The goal is a density of 2.4 g/cm³, within 0.3 g/cm³, among 9 crystals of space group Fm-3m. Each candidate is calculated in turn, using r2SCAN in VASP 6.6.1.

Below, every candidate appears with its known mean atomic mass.

<table>
<tr><th>candidate</th><th>mean atomic mass (u)</th></tr>
<tr><td>Ag3Sn</td><td>111</td></tr>
<tr><td>K3P</td><td>37</td></tr>
<tr><td>KNb2BiO6</td><td>53</td></tr>
<tr><td>Cs2ZrCl6</td><td>63</td></tr>
<tr><td>RbK2BiI6</td><td>113</td></tr>
<tr><td>W3Mo</td><td>162</td></tr>
<tr><td>Ba2ScZrO6</td><td>51</td></tr>
<tr><td>BaSrHf2O6</td><td>68</td></tr>
<tr><td>Cs2RbAgF6</td><td>57</td></tr>
</table>

The choice is guided by earlier results for crystals of space group Fm-3m: where the mean atomic mass is higher, the density is mostly higher as well. A first run on KNb2BiO6 yields 6.7 g/cm³. Too high. Moving to a lower mean atomic mass, we try K3P (37 u) and get 2.0 g/cm³. A linear estimate based on the last two results gives a mean atomic mass of about 38 u. Of the remaining crystals, Ba2ScZrO6 is closest at 51 u, and its result is 5.7 g/cm³. Of all the crystals tried in three runs, K3P came closest, at 2.0 g/cm³. The results and the rule guiding the search point to a mean atomic mass between 37 u and 51 u for the wanted crystal, yet no untried candidate lies in that window, so the search stops without a match.